Sought: one of 8 crystals of space group P6_3/mmc with an effective electron mass of 0.917 mₑ, within 0.020 mₑ. Candidates are calculated one at a time with LDA in Quantum ESPRESSO. The structures used here were relaxed with PBEsol in advance.

Values of the band gap, taken from earlier calculations, are listed for all candidates.

| candidate | band gap (eV) |
|---|---|
| LiGaC | 1.1 |
| LiO | 2.1 |
| AlAgO2 | 1.6 |
| LiBC | 0.8 |
| NaAlO2 | 1.7 |
| LiAlC | 1.9 |
| AlCuO2 | 2.0 |
| LiInC | 0.4 |

The choice is guided by earlier results for crystals of space group P6_3/mmc: a larger band gap usually comes with a larger effective electron mass.

The search starts with LiGaC, which gives 0.259 mₑ. The result lies below the target, so LiO is tried next, as its band gap is larger (2.1 eV). It gives 0.925 mₑ. This meets the target within the tolerance, so the search ends here with this crystal.